Which of 8 crystals with the Heusler structure has a minimum optical phonon frequency of 58.2 cm⁻¹, within 2.0 cm⁻¹? To find out, we calculate the minimum optical phonon frequency for one candidate after another with MACE-MPA-0 in MACE. For each candidate, the volume per atom is known from earlier work, and the table below summarises it.

```
candidate  volume per atom (Å³)
TiNi2Au                   13.72
HfBe2Co                   12.01
TiAlNi2                   12.71
Li2LaGa                   20.28
LiAl2Ni                   12.61
Ni2HgGe                   14.52
Ba2AgSb                   37.48
LiGa2Au                   16.50
```

Among crystals with the Heusler structure, a larger volume per atom has mostly gone together with a lower minimum optical phonon frequency in earlier results. We use this to choose the next candidate.

The first candidate is Ni2HgGe, and its minimum optical phonon frequency comes out as 101.8 cm⁻¹.

That is too high, so a crystal with a larger volume per atom is next: LiGa2Au, whose volume per atom is 16.50 Å³. It gives 98.0 cm⁻¹.

A straight line through the last two results puts the target at a volume per atom of about 37.24 Å³. Of the remaining candidates, Ba2AgSb comes nearest with 37.48 Å³, and it gives 58.3 cm⁻¹.

This is the crystal we were looking for, so the search ends here, after three runs.